**How the density of TiGeO4 (P-42_1m) depends on biaxial strain in the (001) plane**

The target is a density of 5.039 g/cm³ for TiGeO4 (P-42_1m), within 0.007 g/cm³. I varied the biaxial strain in the (001) plane and calculated each setting with PBE in VASP. The runs are limited to -2.25, -1.5, -0.75 and 0 %.

At -2.25 %, the first result is 5.135 g/cm³. The current value is too high. The relevant fact here is that stretching a crystal usually lowers its density. Following it, the next setting is -0.75 %. That run gives 5.037 g/cm³. That is close enough to the target of 5.039 g/cm³, and I stopped there.